# Search over biaxial strain in the (010) plane for a prescribed density of Sc5Al2P7 (C2/m)

This search determines the biaxial strain in the (010) plane that brings the density of Sc5Al2P7 (C2/m) to 3.45 g/cm³, within 0.01 g/cm³. Calculations use PET-OMAD-S and are performed in UPET 0.3.1. Runs are available only at the following settings: -2, -1, 0, +1 and +2 %.

First run: setting +2 %, result 3.22 g/cm³. Because stretching a crystal usually lowers its density, and the value obtained so far is too low, the search moves to 0 %. This run gives 3.33 g/cm³. Assuming a linear dependence between the last two runs gives −2.2 %. The closest setting available, −2 %, yields 3.45 g/cm³. The search is terminated: the tolerance is satisfied after three runs.

The table records each run in the sequence in which it was performed.

```
strain (%)  density (g/cm³)
2                      3.22
0                      3.33
−2                     3.45
```